Which of 12 crystals that contain cobalt has a transverse speed of sound of 1.80 km/s within 0.06 km/s? Transverse speed of sound is calculated one candidate at a time with PET-OMat-S in UPET.

The candidates with their known mean atomic mass:

| candidate | structure | mean atomic mass (u) |
|---|---|---|
| TiCo2SnO6 | R3 | 38 |
| CoNiPd | P3m1 | 75 |
| MnCoNi2 | P3m1 | 58 |
| Co3Ni2Si10 | C2/m | 38 |
| AlCo2Ag3 | P2/m | 78 |
| Co4GeSn | Pmc2_1 | 71 |
| CoCuAu2Pd2 | Pm | 122 |
| CoNi2Cu4Ir | Pm | 78 |
| FeCoPd2 | P4/mmm | 82 |
| Li3InCo2O6 | C2/m | 29 |
| AlCo2Ge2 | P-3m1 | 58 |
| Cd2Co2N | Cmmm | 71 |

Previous results for crystals that contain cobalt mostly pair a higher mean atomic mass with a lower transverse speed of sound, and candidates are chosen accordingly.

Candidate 1 is AlCo2Ge2, with a transverse speed of sound of 3.06 km/s. The result is too high, which points to a higher mean atomic mass. The next candidate is therefore CoCuAu2Pd2, with a mean atomic mass of 122 u, and it gives 1.78 km/s. Close enough to 1.80 km/s, so this is the crystal sought.